The aim of this numerical experiment is to find the biaxial strain in the (001) plane at which the volume per atom of Na2Mn2SbAs (P4mm) reaches 20.64 Å³, within 0.04 Å³, using PBEsol calculations in VASP. Runs are available at -2.25, -1.5, -0.75 and 0 % and at no other setting.

The first run, at 0 %, gives 20.91 Å³. As the current result is too high and stretching a crystal usually gives it more volume, the search continues on the side this indicates, with -1.5 %. That run gives 20.52 Å³. From a straight line through the last two points, the target should lie at about -1.04 %. The closest setting that can be used is -0.75 %, which yields 20.72 Å³. The search ends without a setting that satisfies the tolerance. Settings -1.5 % and -0.75 % are neighbours and their results enclose the target of 20.64 Å³, yet both miss it by more than allowed. Interpolating linearly between them places the target near -1.05 %, while the closest actual result, 20.72 Å³, belongs to -0.75 %.